The question was which of 11 crystals that contain copper had a Fermi velocity of 5.0 ×10⁵ m/s, within 0.4 ×10⁵ m/s. The Fermi velocity was calculated for one candidate at a time with PBEsol in the unnamed plane-wave code.

The volume per atom of each candidate, known from earlier calculations, was as follows.

```
candidate	volume per atom (Å³)
InCuAu (half-Heusler)	19.58
MgCuO2 (R-3m)	9.34
NbCuRhRu (P4mm)	13.99
Al2CuAg (Pmm2)	14.75
AlCuPt2 (P3m1)	14.00
Cu3Ag (Cmmm)	12.78
NbCo2Cu (P3m1)	12.60
InCu (P4/nmm)	17.56
AlCu2Ru (F-43m)	12.45
CoCu3 (Cu3Au type)	11.12
AlCu2Ag (P4mm)	13.47
```

Among crystals that contain copper, a larger volume per atom had mostly gone with a higher Fermi velocity in earlier results. The choice was guided by this.

The first candidate was AlCu2Ag, whose Fermi velocity came out as 11.0 ×10⁵ m/s. To bring the value down, CoCu3 was calculated next, its volume per atom being 11.12 Å³ and thus smaller. The result was 2.0 ×10⁵ m/s. A linear estimate from the last two results placed the target near a volume per atom of 11.90 Å³. The closest candidate left was AlCu2Ru, with 12.45 Å³, which gave 5.1 ×10⁵ m/s. The search ended here, since this was the crystal that had been sought.